The Debye temperature of crystals of four elements and the search for a match

There are 12 crystals of four elements to choose from. We want one with a Debye temperature of 448.0 K, give or take 20.0 K. Each candidate is calculated in turn with PBE in the unnamed code. Earlier calculations give the volume per atom of each candidate. The table lists them.

```
candidate	structure	volume per atom (Å³)
HfAlWC	R3m	15.017
AlInBiAs	R3m	31.326
Sc3Zn2GaO8	R-3m	11.834
Zr2As3PS12	Pm	28.172
Ga7Sb3As3P	P1	25.723
AlGaBi2O6	R3	12.031
V2MnCdO7	C2	13.623
ScAl2InO6	R3	10.295
MgZnSn4O10	Amm2	13.550
CaMg2AsN	C2/m	21.683
ScAl3Ga2N6	P3m1	11.652
SrAl2GaSi	P-3m1	23.544
```

A rule of thumb guides the next pick. In earlier results for crystals of four elements, those with a larger volume per atom mostly have a lower Debye temperature.

The first candidate is AlInBiAs. Its Debye temperature comes out at 211.2 K.

That is too low. So the next crystal should have a smaller volume per atom. We pick CaMg2AsN, with 21.683 Å³. It gives 359.6 K.

Draw a straight line through the last two points. It reaches the target at a volume per atom of roughly 15.939 Å³. HfAlWC, at 15.017 Å³, is the closest match left. It gives 340.7 K.

Against expectation, HfAlWC moved the value away from the target. The volume per atom is only part of the story. We keep looking. To bring the value up, we need a smaller volume per atom. ScAl2InO6 has 10.295 Å³ and gives 664.9 K.

A linear estimate puts the ideal volume per atom at about 13.454 Å³. Among those left, MgZnSn4O10 is nearest with 13.550 Å³. It gives 438.5 K.

That does it. MgZnSn4O10 gives 438.5 K, within range of 448.0 K.